We calculate the electron affinity of 13 films that contain phosphorus one by one with r2SCAN in GPAW 26.7.0 until one reaches 4.0 eV within 0.1 eV. These calculations start from structures that we relax beforehand with PBE.

The candidates and their band gaps, known from earlier calculations, appear in the table.

```
candidate         crystal structure                   film  band gap (eV)
GaP(110)                zinc blende                  9.7 Å           1.32
ScPO4(110)                 I4_1/amd                  9.4 Å           4.60
InBP2(11-20)                      –  7 Å, P at the surface           0.80
Al2GaAsP2(11-20)               P3m1                  5.9 Å           0.68
In3AsP2(100)                  I-4m2                  8.5 Å           1.32
In4SbAsP2(010)                   Cm                  4.4 Å           1.82
AlGa2P2N(100)                  Imm2                  7.3 Å           0.77
AlInAsP(11-20)                  R3m                 12.4 Å           1.36
AlP(11-20)                 wurtzite                 11.7 Å           2.20
Ga5AsP4(100)                   Imm2                  3.9 Å           2.18
Ga3As2P(010)                   Imm2                  6.0 Å           0.71
Al4GaP5(100)                    I-4                 13.1 Å           1.12
B2PN(11-20)                     R3m                  8.7 Å           0.56
```

Among films that contain phosphorus, a larger band gap mostly goes with a smaller electron affinity, according to earlier results. The search uses this to pick candidates.

Our first calculation, for AlGa2P2N(100), yields an electron affinity of 4.6 eV.

The last value lies above the target, so the next candidate needs a larger band gap. We choose Ga5AsP4(100) (2.18 eV), which gives 3.6 eV.

By linear estimate from the last two results, the target lies near a band gap of 1.62 eV. The closest remaining candidate, In4SbAsP2(010) at 1.82 eV, gives 3.5 eV.

The result for In4SbAsP2(010) moves away from the target, against the rule of thumb, so band gap does not decide everything. We continue the search. We are below the target and move to a smaller band gap: Al4GaP5(100), at 1.12 eV, yields 4.7 eV.

The linear estimate through the last two points is a band gap of 1.53 eV. The nearest candidate still open is AlInAsP(11-20), with 1.36 eV. The result is 4.0 eV.

This crystal is the one the search looks for, so it ends here.